Task: find which of 12 crystals that contain titanium has a formation energy of −2.763 eV/atom, within 0.100 eV/atom. Formation energy calculated one candidate at a time with PBE in CP2K 2026.2.

Candidates with their mean nearest-neighbour distance, as calculated before:

\begin{tabular}{lr}
\hline
candidate & mean nearest-neighbour distance (Å) \\
\hline
TiAlMo (P3m1) & 2.800 \\
ZrTiO4 (Pnc2) & 1.922 \\
Sr2TiBiO6 (P4/mmm) & 2.181 \\
SrTi2SnO6 (Amm2) & 1.990 \\
BaTi3Pb2O9 (Cmmm) & 2.158 \\
TiGe (zinc blende) & 2.536 \\
Ti2NiPtSi2 (P2\_1/m) & 2.424 \\
TiSiPb2O6 (Fm-3m) & 2.041 \\
HfTiZn2Cu4Se8 (C2) & 2.461 \\
Ti4PtSi3 (Pm) & 2.513 \\
ZrTi4N5 (I4/m) & 2.105 \\
ZrHf4TiN4 (Pm) & 2.235 \\
\hline
\end{tabular}

The choice of candidates relies on earlier results for crystals that contain titanium, in which a larger mean nearest-neighbour distance has mostly come with a higher formation energy.

The first candidate, TiAlMo, gives −0.009 eV/atom.

Above target. The next candidate, Sr2TiBiO6, has a smaller mean nearest-neighbour distance of 2.181 Å and returns −2.341 eV/atom.

From the last two results, linearly, target at mean nearest-neighbour distance ≈ 2.069 Å. TiSiPb2O6 comes closest with 2.041 Å and gives −2.070 eV/atom.

Away from the target with TiSiPb2O6, contrary to what mean nearest-neighbour distance suggested. Continuing the search. To bring the value down, ZrTiO4 is calculated (mean nearest-neighbour distance 1.922 Å, smaller): −3.200 eV/atom.

Estimate by straight line: mean nearest-neighbour distance ≈ 1.968 Å. Next SrTi2SnO6 (1.990 Å): −2.695 eV/atom.

This is the crystal sought. Search closed.